For Al3CuPt (P3m1), the biaxial strain in the (0001) plane is adjusted until the volume per atom comes to 15.086 Å³, within 0.040 Å³. The volume per atom is calculated with AM05 in VASP. Runs are available only at -1, 0, +1 and +2 %.

Starting at 0 %, the calculation gives 15.311 Å³. So far the result is too high. Because stretching a crystal usually gives it more volume, the search moved to -1 %. That run gave 15.082 Å³. No further runs are needed. The tolerance is met.